The target is a strain normal to the plane of 0.6 % for ZrPCl (P3m1), within 0.1 %. The setting to vary is biaxial strain in the (0001) plane. Each run uses PBE+D3(BJ) in VASP. The settings at which a calculation may be performed are restricted to -2.4, -1.2, +1.2 and +2.4 %.

The search begins at −2.4 %. There the value is 1.0 %. So far the result was too high. It is known that a crystal that is stretched in a plane usually gets thinner across it. That pointed to +1.2 % as the next setting. The run gave −0.5 %. A linear estimate puts the target near −1.4 %. The nearest setting available is −1.2 %. There the result is 0.5 %. This result is within the tolerance. In total the search used three runs.

The table shows each run in turn. The first row is the first run made.

```json
[
  {"strain (%)": -2.4, "normal strain (%)": 1.0},
  {"strain (%)": 1.2, "normal strain (%)": -0.5},
  {"strain (%)": -1.2, "normal strain (%)": 0.5}
]
```